Here we search 9 crystals that contain antimony for a Young's modulus of 86 GPa, allowing 2 GPa either way. Every calculation is a PBEsol run in the unnamed code, made for one candidate before moving on.

For each candidate the formation energy has been calculated before, and the values are listed in the table.

```
candidate	formation energy (eV/atom)
Ga4BSb2As3 (R3m)	-0.07
GaInSb2 (R-3m)	0.02
Al7Sb3As4 (R3m)	-0.26
La4Pt4BiSb3 (P-43m)	-1.11
GaIn6Sb7 (R3m)	-0.07
In5SbAs3P (R3m)	-0.15
SbAs3 (Pm)	0.02
GaIn2Sb3 (I-4m2)	-0.08
Sc4Pd3PtSb4 (P-43m)	-1.10
```

We are guided by earlier results for crystals that contain antimony: within this group, a higher formation energy mostly goes with a lower Young's modulus.

Starting with Sc4Pd3PtSb4, the calculation gives 138 GPa. Since the value is too high, we choose Al7Sb3As4, with a higher formation energy of −0.26 eV/atom, and obtain 86 GPa. This is the crystal that meets the target of 86 GPa, and we stop after two runs.